**Tuning the lattice parameter a of Zn3Ni2Si (Fd-3m) by pressure**

We ask at which pressure the lattice parameter a of Zn3Ni2Si (Fd-3m) reaches 10.517 Å, within 0.010 Å. MACE-MPA-0 calculations in MACE 0.3.16 answer this. Calculations are available only at 0, 3, 6 and 9 GPa.

At 0 GPa, the result is 10.713 Å.

The current result is too high. It is known that pressure usually shortens the lattice parameters. The search therefore moves to 3 GPa, which gives 10.643 Å.

A straight line through the last two runs reaches the target at about 8.4 GPa. The nearest available setting is 9 GPa. It gives 10.522 Å.

The result lies within the tolerance. The search ends after three runs.